### A target ionisation energy among films with (11-20) faces that contain phosphorus

Among 13 films with (11-20) faces that contain phosphorus, which reaches an ionisation energy of 5.803 eV to within 0.100 eV? Calculations with GPAW at the LDA level, one crystal at a time, decide it.

Earlier calculations give the band gap of each candidate:

```
candidate,crystal structure,film,band gap (eV)
BP(11-20),wurtzite,9.5 Å,1.100
B2PN(11-20),R3m,5.8 Å,1.041
Al2GaAsP2(11-20),P3m1,3.9 Å,1.927
BaCuP(11-20),P6_3/mmc,6.1 Å,0.380
AlInAsP(11-20),R3m,8.1 Å,1.220
Al2AsP(11-20),P3m1,9.8 Å,1.628
Al2PN(11-20),P3m1,3.4 Å,2.628
AlP(11-20),wurtzite,7.7 Å,1.816
GaP(11-20),wurtzite,7.7 Å,1.637
AlInSbP(11-20),R3m,4.2 Å,1.637
Ga2AsP(11-20),R3m,7.8 Å,0.995
ZnCdPF(11-20),P-6m2,8.1 Å,0.868
Ba2PCl(11-20),R-3m,11.4 Å,0.645
```

Among films with (11-20) faces that contain phosphorus, a larger band gap has mostly gone with a higher ionisation energy in earlier results. The choice follows this.

The first candidate is BaCuP(11-20), with an ionisation energy of 3.432 eV. Below the target, hence Al2GaAsP2(11-20) next, whose band gap of 1.927 eV is larger. Result: 5.941 eV. A linear estimate from the last two results points to a band gap near 1.842 eV, so we take AlP(11-20) (1.816 eV), the nearest remaining, and get 6.022 eV. AlP(11-20) took the value further from the target despite its band gap, so the rule of thumb has limits here. We continue. Since the value is too high, we pick GaP(11-20) with its smaller band gap (1.637 eV) and obtain 5.738 eV. That is within tolerance. This crystal is the one looked for, and the search ends.